### Finding the pressure that gives Rb2AgPO4 (P2_1/m) a chosen minimum direct gap

The task: find the pressure at which Rb2AgPO4 (P2_1/m) has a minimum direct gap of 2.75 eV, within 0.02 eV. We calculate with PBE in CP2K. The calculations start from crystal structures that PBEsol has already relaxed. We treat the settings as a discrete list: 0, 3, 6 and 9 GPa. A run at any value outside this list is not possible.

The first run, at 3 GPa, gives 2.47 eV.

Too low. With only one run we lack a direction, so we calculate at 9 GPa and find 2.74 eV.

With this value inside the tolerance, the search is complete after two runs.